Crystals that contain iridium with a prescribed density

The search covers 13 crystals that contain iridium, with a density of 10.94 g/cm³, within 0.30 g/cm³, as the aim. One candidate at a time is calculated with PET-OMat-S in UPET 0.3.1. For all candidates, the mean atomic mass is known in advance:

<table>
<tr><th>candidate</th><th>mean atomic mass (u)</th></tr>
<tr><td>Ti2MnIr (P4/mmm)</td><td>85.72</td></tr>
<tr><td>Ti2NiIrSi2 (P2_1/m)</td><td>67.14</td></tr>
<tr><td>Ti2IrSi2 (P4/mbm)</td><td>68.82</td></tr>
<tr><td>TiAlIrRu (P4mm)</td><td>92.03</td></tr>
<tr><td>Ni4Pt3IrSi8 (Pm)</td><td>77.31</td></tr>
<tr><td>Al3Cu2Ir (Cmmm)</td><td>66.71</td></tr>
<tr><td>Pt3IrSi2Ge2 (Pm)</td><td>122.36</td></tr>
<tr><td>PtIrGe (half-Heusler)</td><td>153.31</td></tr>
<tr><td>Sr2IrO4 (I4/mmm)</td><td>61.64</td></tr>
<tr><td>IrRu2 (C2/c)</td><td>131.45</td></tr>
<tr><td>Co4Ir2WMo (Amm2)</td><td>112.50</td></tr>
<tr><td>IrRu (WC type)</td><td>146.64</td></tr>
<tr><td>Fe2Ni2PdIr3 (Pmm2)</td><td>114.02</td></tr>
</table>

Since earlier results for crystals that contain iridium mostly pair a higher mean atomic mass with a higher density, the search is steered accordingly. The first candidate is IrRu, with a density of 17.23 g/cm³. Too high. Moving to a lower mean atomic mass, the next candidate is TiAlIrRu (92.03 u), which gives 10.75 g/cm³. The crystal sought is thus found, its value meeting the target of 10.94 g/cm³ within the tolerance.